The strain along [0001] under uniaxial stress at which Ti4WC5 (R-3m) has a density of 7.048 g/cm³ (tolerance 0.010 g/cm³) is determined from a series of PBE calculations with VASP 6.6.1. Calculations are available only at 0, +1.2, +2.4 and +3.6 %.

Starting at 0 %, the value obtained is 7.068 g/cm³. The result is too high. The next setting, +2.4 %, was taken on the side indicated by the fact that stretching a crystal usually lowers its density. It gave 6.972 g/cm³. Since the results at 0 % and +2.4 % bracket the target, +1.2 % is tried next and gives 7.020 g/cm³. Between the adjacent settings 0 % and +1.2 % the result passes the target 7.048 g/cm³, but neither value is within the tolerance. The nearest result belongs to 0 % and is 7.068 g/cm³. Interpolating linearly, the target would be reached at about +0.5 %.